The density of GaIn3Sb3P (Pmm2) depends on the biaxial strain in the (001) plane, and the task is to find the setting at which it equals 5.429 g/cm³ within 0.005 g/cm³. All calculations use PBEsol+D3 in SIESTA. Runs can be carried out only at 0, +0.75, +1.5 and +2.25 %, so the answer has to be found among these settings.

The search begins at +0.75 %, where the result is 5.461 g/cm³. Stretching a crystal usually lowers its density, as is known from physics. With the current value too high, this fixes the side on which the next setting lies, and +2.25 % was therefore run. Its result was 5.402 g/cm³. The last two runs define a straight line that crosses the target at about +1.56 %. Of the available settings, +1.5 % is closest, and it yields 5.430 g/cm³. This is close enough to the target to end the search, which took three runs in total.